Target shear modulus among crystals of three elements

PET-OMat-S calculations in UPET 0.3.1, one candidate at a time, seek a shear modulus of 96.7 GPa (within 3.0 GPa) among 11 crystals of three elements.

The table lists the volume per atom of each candidate, as obtained in earlier calculations.

| candidate | structure | volume per atom (Å³) |
|---|---|---|
| Ti2VPt | Heusler | 15.18 |
| CoPtMo2 | I4/mmm | 14.19 |
| TaNb2C3 | P-6m2 | 11.70 |
| ZrHfNb4 | F-43m | 20.18 |
| FeCo2Sn3 | Cmmm | 17.58 |
| Mg6BiAs3 | R-3m | 25.61 |
| NbGaBi | Cc | 22.10 |
| HfMnZn | Ama2 | 15.15 |
| Li2AgSb | Cmcm | 20.77 |
| TiNbCo4 | P4_122 | 12.44 |
| Pt2WMo5 | P-4m2 | 15.72 |

The choice is guided by earlier results for crystals of three elements: where the volume per atom is larger, the shear modulus is mostly lower. The search starts with ZrHfNb4, whose shear modulus comes out as 20.3 GPa. Since the value is too low, the search moves to a smaller volume per atom: TaNb2C3 (11.70 Å³), giving 94.7 GPa. The result is within the tolerance, and this crystal is the one sought.